Biaxial strain in the (100) plane as a handle on the density of W2Mo2Se5S3 (Cm)

What we want is the biaxial strain in the (100) plane at which W2Mo2Se5S3 (Cm) has a density of 7.462 g/cm³, give or take 0.020 g/cm³. To find it, we run PBE+D3(BJ) calculations in VASP. Here the choice is fixed in advance: a run is possible at -1, 0, +1 and +2 % and at no other setting.

First we try 0 %, which gives 7.712 g/cm³. With the value too high, and given that stretching a crystal usually lowers its density, the next setting to try is +1 %. It gives 7.588 g/cm³. Drawing a straight line through these two points, the target falls at roughly +2.0 %. We go to +2 %, the closest setting we can use, and get 7.467 g/cm³. So +2 % is our answer, with 7.467 g/cm³, found in three runs.

To keep track, the table below lists every run in the order we made them.

| strain (%) | density (g/cm³) |
|---|---|
| 0 | 7.712 |
| 1 | 7.588 |
| 2 | 7.467 |